Aim: find the strain along [100] under uniaxial stress at which HfTa2NbC4 (Cmmm) has a volume per atom of 11.45 Å³, within 0.02 Å³. Method: PBE, run in SIESTA. No setting other than -3, -1.5, 0, +1.5 and +3 % can be run.

The search begins at 0 %, which gives 11.55 Å³. -1.5 % is tried next because the value so far is too high and stretching a crystal usually gives it more volume. The result is 11.46 Å³. This is close enough, and the search ends.